### Finding the pressure at which Sn4Se3S5 (Cm) reaches a target minimum direct gap

Here the task is to tune the pressure until the minimum direct gap of Sn4Se3S5 (Cm) is 0.862 eV, within 0.006 eV. The runs are done with r2SCAN+rVV10 in the unnamed code. All calculations start from structures relaxed beforehand with PBE+D3(BJ). Keep in mind that runs exist for 0, 1, 2 and 4 GPa only.

Starting at 0 GPa, we obtain 0.932 eV. With 2 GPa, the next run gives 0.864 eV. This is the only direction left, because the first run used the last setting at one end of the range and its value was too high. That meets the target of 0.862 eV within the tolerance, and the search ends.